### Solution: the pressure needed for a given minimum direct gap of AlInSbP (Pmm2)

We look for the pressure that brings the minimum direct gap of AlInSbP (Pmm2) to 0.309 eV, allowing a deviation of 0.004 eV. Each run uses PBEsol in VASP. Calculations can only be carried out at the following settings: 0, 0.5, 1 and 2 GPa.

The first run, at 0 GPa, gives 0.263 eV.

Next comes 0.5 GPa, which gives 0.286 eV. It is chosen because the first run, made at the extreme setting, gave a value that was too low, so only settings on the opposite side are left to try.

A linear estimate based on the last two runs gives about 1.00 GPa. Running at the nearest setting, 1 GPa, yields 0.308 eV.

This meets the target of 0.309 eV within the tolerance, and the search ends.